**H4C4NO (C2/c): adjusting pressure to reach a prescribed band gap**

The aim is to find the pressure at which the band gap of H4C4NO (C2/c) reaches 2.269 eV, within 0.010 eV. This is determined by a series of rVV10 calculations in the unnamed plane-wave code. Calculations are available only at the following settings: 0, 1.5, 3 and 4.5 GPa.

Starting at 0 GPa, one obtains 2.367 eV. The initial calculation was made at an extreme setting and produced a value above the target. This leaves only settings on one side, and the search proceeds to 1.5 GPa, for which the result is 2.271 eV. The target of 2.269 eV is thereby met within the tolerance, and the search stops here.